Thickness of a film with (001) faces as a route to a target electron affinity in La2SO6 (C2/c)

The question here is the thickness of a film with (001) faces at which La2SO6 (C2/c) attains an electron affinity of 1.146 eV, within 0.009 eV, and it is answered by calculations with PBEsol in VASP 6.6.1. Runs could be performed at 4, 7.9, 11.9 and 15.9 Å and at no other settings.

The search begins at 15.9 Å, which gives 0.957 eV. With the first run placed at the extreme end of the range and its result too low, the search could only move in one direction. 7.9 Å was therefore tried next, giving 0.993 eV. Although the last step moved in the right direction, it fell short, and a run further on at 4 Å gives 1.144 eV. That result is within the tolerance, and no further runs were needed.